Search over share of In replaced by Al for a chosen Poisson's ratio of In8Sb3As2P3 (Pm)

The Poisson's ratio of In8Sb3As2P3 (Pm) depends on the share of In replaced by Al, and PET-OMAD-S runs in UPET 0.3.1 are used to find where it reaches 0.2832, within 0.0010. Runs are available only at the following settings: 12.5, 62.5, 87.5 and 100 %.

At 62.5 %, the first run yields 0.2943.

The result lies above the target. To find the direction, a second run at 100 % is needed, and it gives 0.2776.

Drawing a straight line through the last two results puts the target near 87 %. The next run uses 87.5 % and gives 0.2838.

This value is close enough to the target, and the search stops here.